Tuning the volume per atom of Al3Ga3Cu2 (P-4m2) by pressure

For Al3Ga3Cu2 (P-4m2) I looked for the pressure that gives a volume per atom of 14.6 Å³, accepting a deviation of up to 0.1 Å³. The calculations were done with PET-OMat-S in UPET 0.3.1. Only the following settings can be run: 0, 5, 10 and 20 GPa.

A first calculation at 0 GPa yields 15.5 Å³.

The value so far is too high. Since pressure lowers the volume per atom, I moved to 5 GPa, which gave 14.6 Å³.

This is close enough to the target of 14.6 Å³, and the search ends after two runs.